# LaP (rock salt): lattice parameter a as a function of share of La replaced by Sc

The aim was to find the share of La replaced by Sc at which the lattice parameter a of LaP (rock salt) reached 5.8145 Å, within 0.0400 Å. This was determined by calculations with PBEsol in VASP 6.6.1. Only the settings 0, 25, 50, 75 and 100 % were accessible to the calculations.

The first run, at 75 %, gave 5.4726 Å. The value was below the target. To establish the direction of change, a second run was made at 25 %, and it gave 5.8346 Å. This met the target of 5.8145 Å within the tolerance, and no further runs were made. From interpolation between the results, the value of 5.8145 Å itself would be obtained at roughly 27.8 %.